We want to find, among 13 crystals of space group R3c, one whose band gap is 0.9 eV to within 0.2 eV. Each candidate is calculated in turn with PBE in FLEUR. Each candidate's mean atomic mass is known in advance, as shown in the following table.

```
candidate	mean atomic mass (u)
AgNbO3	49.8
LiNbO3	29.6
YScO3	36.4
ZnSnO3	46.4
LiNbS3	39.2
Zr3PC	63.3
LiTaO3	47.2
ZnSnS3	56.1
TlNiO3	62.2
ZrZnO3	40.9
NaNbO3	32.8
CrFeO3	31.2
ZnGeS3	46.8
```

Since earlier results for crystals of space group R3c show that those with a higher mean atomic mass mostly have a smaller band gap, we let the mean atomic mass guide which candidate comes next. A first calculation for TlNiO3 gives a band gap of 0.0 eV. Below target. The next choice is ZnSnS3, with a lower mean atomic mass of 56.1 u. Its result is 0.3 eV. Drawing a straight line through the two latest results suggests a mean atomic mass of roughly 43.9 u. The closest remaining crystal is ZnSnO3, at 46.4 u, which yields 1.1 eV. This is the crystal we were looking for, so the search ends here, after three runs.